This page records a search for the pressure that gives GaHgCl4 (P-1) a minimum direct gap of 3.703 eV, within 0.010 eV. All runs were made with TASK in VASP 6.6.1. The calculations were done on structures that had previously been relaxed with HSE06+D3. Runs may be carried out at 0, 1, 2 and 4 GPa, and at no other settings.

A starting run at 0 GPa yields 3.893 eV.
Too high a value was returned by the first run, made at an extreme setting. This left settings on a single side, of which 2 GPa was taken next. It gave 3.701 eV.
Since the tolerance is satisfied, the search stops at this point, after two runs.